Among 13 crystals of three elements, I'm looking for one whose longitudinal speed of sound comes to 3.80 km/s, within 0.20 km/s. Method: PBEsol in VASP, one candidate per run.

Earlier calculations give the volume per atom of every candidate, listed below.

| candidate | structure | volume per atom (Å³) |
|---|---|---|
| Mg3NiO4 | Pm-3m | 9.1 |
| InCuAu2 | I4/mmm | 16.6 |
| Si5Ge2C | P-42m | 17.7 |
| CoAg2Sn2 | P-6m2 | 18.3 |
| AlAgTe2 | Amm2 | 30.3 |
| Sc2AlCo | P4/mmm | 16.9 |
| Cs2IBr | Heusler | 42.4 |
| Si3GeSn2 | Imm2 | 24.8 |
| Ba3PbTe4 | Pm-3m | 40.0 |
| CdCoO2 | P-4m2 | 13.4 |
| GeSnO4 | I4_1/a | 10.4 |
| ZnGeP2 | I-42d | 19.7 |
| AlCuIr | half-Heusler | 14.9 |

Guide for the choice: in earlier results for crystals of three elements, those with a larger volume per atom mostly have a lower longitudinal speed of sound. Candidate 1 is Mg3NiO4, with a longitudinal speed of sound of 8.63 km/s. Too high. Going to a larger volume per atom, I picked Ba3PbTe4 (40.0 Å³), which gives 3.13 km/s. That's too low, so next is a crystal with a smaller volume per atom: AlAgTe2, at 30.3 Å³. It gives 3.45 km/s. A straight line through the last two results puts the target at a volume per atom of about 19.7 Å³. Among the remaining candidates, ZnGeP2 comes nearest, at 19.7 Å³. It gives 6.00 km/s. The result is above the target, so the next candidate should have a larger volume per atom. Si3GeSn2 has 24.8 Å³ and comes out at 5.30 km/s. Nothing found after five runs. The goal was 3.80 km/s, and the results point to a volume per atom somewhere between 24.8 Å³ and 30.3 Å³. No candidate left to try sits in that range. The nearest value came from AlAgTe2, with 3.45 km/s.